Which of 14 crystals of space group P3m1 has a volume per atom of 10.765 Å³, within 0.800 Å³? The volume per atom is calculated for one candidate at a time. The calculations use r2SCAN in VASP. For each candidate, the mean atomic mass is known in advance. It is shown below.

| candidate | mean atomic mass (u) |
|---|---|
| ZrMoCN | 53.3 |
| Zn2HgO3 | 63.2 |
| TaCrCN | 64.7 |
| AlIn2Sb2As | 95.8 |
| TiNb2SiC4 | 38.7 |
| GaB2AsN2 | 32.4 |
| SrHfS3 | 72.5 |
| Mg3TeSe2 | 59.7 |
| AlGaInSb3 | 96.1 |
| Zr4Ta2CN5 | 67.4 |
| Hg3Te2Se | 156.0 |
| IrPbAsP | 126.3 |
| GaSnPbH | 99.2 |
| MgZn2CdS4 | 49.5 |

Earlier results for crystals of space group P3m1 show a trend. Those with a higher mean atomic mass mostly have a larger volume per atom. This guides the choice.

The search begins with IrPbAsP. The volume per atom is 25.068 Å³.

Too high. The next candidate needs a lower mean atomic mass. That is Zr4Ta2CN5, at 67.4 u. Its result is 12.135 Å³.

Use a straight line through the two latest results. It suggests a mean atomic mass of about 61.2 u. The nearest candidate left is Mg3TeSe2, at 59.7 u. It gives 28.544 Å³.

Mg3TeSe2 shows the limits of the guide. Its result is further from the target. The mean atomic mass does not explain everything. The search goes on. As the last result is too high, we move to GaB2AsN2, whose mean atomic mass is lower at 32.4 u, and obtain 10.425 Å³.

The value lies within the tolerance. The crystal we wanted has been found.